Among 12 crystals of space group P6_3/mmc, a crystal with a density of 14.477 g/cm³ (tolerance 0.400 g/cm³) is sought. Candidates are calculated one after the other with PET-OMAD-S using UPET 0.3.1.

Known values of the mean atomic mass are given for all candidates in the following table.

\begin{tabular}{lr}
\hline
candidate & mean atomic mass (u) \\
\hline
AlInO3 & 37.96 \\
AlInSe3 & 75.74 \\
AlInS3 & 47.60 \\
CsLiS & 57.30 \\
BaAgAs & 106.71 \\
Ti3SiGe2 & 52.82 \\
LuGaO3 & 58.54 \\
Hf2InC & 120.95 \\
Ru3W & 121.76 \\
ScOs2 & 141.81 \\
SiGe & 50.36 \\
Ag3Pd & 107.51 \\
\hline
\end{tabular}

In earlier results for crystals of space group P6_3/mmc, the mean atomic mass and the density mostly rise together: a higher mean atomic mass is accompanied by a higher density. The choice of candidates follows this trend.

A first calculation is made for Ag3Pd, giving 11.119 g/cm³. Since the result is too low, a higher mean atomic mass is required. The candidate ScOs2 (141.81 u) gives 14.488 g/cm³. The search is ended here, since this crystal is the one sought. It was found after two runs.